The aim was to find which of 11 crystals of space group P3m1 had a band gap of 2.39 eV, within 0.09 eV. The band gap was calculated for one candidate at a time with r2SCAN+D4 in VASP.

Earlier calculations had already given the formation energy for every candidate, as shown in the following table.

| candidate | formation energy (eV/atom) |
|---|---|
| GaIn3Te4 | −0.43 |
| Si4Se7S | −0.42 |
| GaIn3Se4 | −0.65 |
| Zn2NCl | −0.46 |
| Hg2SeS | −0.22 |
| GaInSb2 | −0.18 |
| MgCdO2 | −2.05 |
| Ga4Se3S | −0.71 |
| Zn2IN | −0.12 |
| MgZnO2 | −2.34 |
| MgZn3S4 | −1.19 |

Earlier results for crystals of space group P3m1 showed that those with a higher formation energy mostly had a smaller band gap. This guided the choice of candidates. The search began with Si4Se7S, whose band gap came out as 0.76 eV. Since the value was too low, MgCdO2 was calculated next, as its formation energy of −2.05 eV/atom was lower. The result was 1.26 eV. The value fell short of the target, so the search moved to a lower formation energy, taking MgZnO2 (−2.34 eV/atom). It gave 2.33 eV. This was the crystal that had been looked for, and the search ended after three runs.